## Finding the biaxial strain in the (001) plane that gives Na2FeO4 (Cmcm) a target density

The question here is at which biaxial strain in the (001) plane the density of Na2FeO4 (Cmcm) reaches 2.88 g/cm³, within 0.01 g/cm³, and we answer it with PET-OMat-S calculations in UPET. The settings open to us are -2.4, -1.6, -0.8 and 0 %, and no runs are possible in between.

The search begins at -1.6 %, where the value is 2.84 g/cm³.

Our current value is too low. Physics points the way here: stretching a crystal usually lowers its density. Following that, we moved to -2.4 % and obtained 2.88 g/cm³. The result is within the tolerance, which completes the search after two runs.